Candidates are taken from 13 crystals of space group P1 and calculated one by one with UPET at the PET-OMAD-S+D3(BJ) level, until one has a formation energy within 0.0200 eV/atom of −0.5027 eV/atom.

Earlier calculations give the following mean nearest-neighbour distance for each candidate.

\begin{tabular}{lr}
\hline
candidate & mean nearest-neighbour distance (Å) \\
\hline
AlGa7In4As6P6 & 2.409 \\
SiGeSe2S2 & 2.198 \\
ZnCu2SnSe3S & 2.313 \\
ZnCu2SnSeS3 & 2.286 \\
Al2In4B2Sb3As5 & 2.345 \\
Si3GeSe4S4 & 2.191 \\
Al2GaInSb4 & 2.643 \\
Zn6AlGa2BN8 & 1.792 \\
Al2In2SbAs2P & 2.461 \\
AlGaInP3 & 2.364 \\
SiGe3Se4S4 & 2.233 \\
Al3InAs2P2 & 2.391 \\
ZnCu2SnSe2S2 & 2.299 \\
\hline
\end{tabular}

For crystals of space group P1, earlier results indicate that the formation energy is mostly higher where the mean nearest-neighbour distance is larger. Candidates are selected accordingly. First calculated: SiGe3Se4S4, with a formation energy of −0.3828 eV/atom. Too high. Next candidate with a smaller mean nearest-neighbour distance: Si3GeSe4S4 (2.191 Å), result −0.4951 eV/atom. The crystal sought has been found, after two runs.